Searching crystals of space group I-4m2 for a chosen elastic constant C11

Here the goal is an elastic constant C11 of 206.1 GPa, to within 10.0 GPa, and the candidates are 14 crystals of space group I-4m2. Using SevenNet-0 in SevenNet 0.13.0, we calculate them one at a time.

From previous calculations, the candidates have these values of volume per atom:

```
candidate   volume per atom (Å³)
MgGaCd                     24.02
CoNiCuRu                   11.86
Ti2SiGeO8                  10.42
HfTiSiGeO8                 10.98
Mg3Te2Se                   31.71
HfCoNiSi2                  13.52
Li2ScInO4                  10.87
HfVNiSi2                   14.58
ZrSiGeSnO8                 11.69
Si2Ge3Sn                   24.10
TiTaO4                     12.62
ZrTiSiSnO8                 11.90
Al5AsP4                    21.30
GaIn4As2P3                 26.44
```

The choice is guided by a pattern seen earlier in crystals of space group I-4m2. Those whose volume per atom is larger mostly have a lower elastic constant C11.

We start with GaIn4As2P3, which comes out at 93.4 GPa.

Since the value falls short, we look for a smaller volume per atom and choose Al5AsP4, with 21.30 Å³. Its result is 132.9 GPa.

The linear estimate from the last two results is a volume per atom of about 11.77 Å³. That makes ZrSiGeSnO8, with 11.69 Å³, the nearest remaining match, and it gives 323.7 GPa.

The result is above the target, so we turn to a crystal with a larger volume per atom, namely HfVNiSi2 (14.58 Å³), which gives 162.4 GPa.

A straight line through the last two results puts the target at a volume per atom of about 13.80 Å³. Of the crystals left, HfCoNiSi2 comes closest, at 13.52 Å³, and it gives 206.4 GPa.

This is the crystal we were looking for.